Goal: an electron–phonon coupling constant of 0.390, with a tolerance of 0.008. Candidates: 9 crystals with the half-Heusler structure. Method: r2SCAN in the unnamed plane-wave code, one crystal per run. Earlier calculations give the Fermi velocity of each candidate:

```
candidate  mean Fermi velocity (×10⁵ m/s)
CuAgSn                               12.0
PtRhSi                                9.3
AlGaAu                               12.1
AlCuAg                               11.9
MgNiSb                                6.9
InNiSb                                7.6
MgCuSn                               10.2
MgAgSn                               10.2
MgAuSn                               10.4
```

For crystals with the half-Heusler structure, a higher Fermi velocity has mostly come with a larger electron–phonon coupling constant in earlier results, and the choice uses this.

To begin, MgAuSn was calculated. It gives 0.313.

The last result is below the target, so the search moves to a higher Fermi velocity. CuAgSn, with 12.0 ×10⁵ m/s, gives 0.377.

To bring the value up, the next candidate has a higher Fermi velocity: AlGaAu (12.1 ×10⁵ m/s). It returns 0.442.

No match was found. Given the rule that guided the search and the values found so far, the Fermi velocity of the wanted crystal should fall between 12.0 ×10⁵ m/s and 12.1 ×10⁵ m/s. Every untried candidate lies outside that range. The nearest value came from CuAgSn, at 0.377.